To find a crystal with a formation energy of -0.403 eV/atom, within 0.100 eV/atom, among 11 crystals that contain zirconium, the candidates are calculated successively with r2SCAN in VASP.

The candidates, together with their mean nearest-neighbour distances from earlier calculations, are listed below.

```
candidate     structure  mean nearest-neighbour distance (Å)
Mg2ZrHfO6         Fm-3m                                 2.19
BaSr2Zr3O9       P4/mmm                                 2.25
Zr4Ag4Si3Ge5       I4mm                                 2.72
ZrW2N3            P-3m1                                 2.17
ZrSnPb2O6           R3m                                 2.12
ZrTiS4             R-3m                                 2.50
Zr6CN5             C2/m                                 2.28
Ca2ZrO4          I4/mmm                                 2.09
Zr4Ta2NiGe2        Amm2                                 2.70
Zr2Nb3C2N3          R3m                                 2.23
Zr2HfTi3N6           Cm                                 2.17
```

Among crystals that contain zirconium, a larger mean nearest-neighbour distance has in earlier results mostly gone together with a higher formation energy. The search draws on this tendency.

The first calculation, for Ca2ZrO4, gives a formation energy of -3.367 eV/atom. This result is too low, so a crystal with a larger mean nearest-neighbour distance is taken next: Zr4Ag4Si3Ge5, with a mean nearest-neighbour distance of 2.72 Å. It gives -0.366 eV/atom. This identifies the crystal sought, and the search concludes after two runs.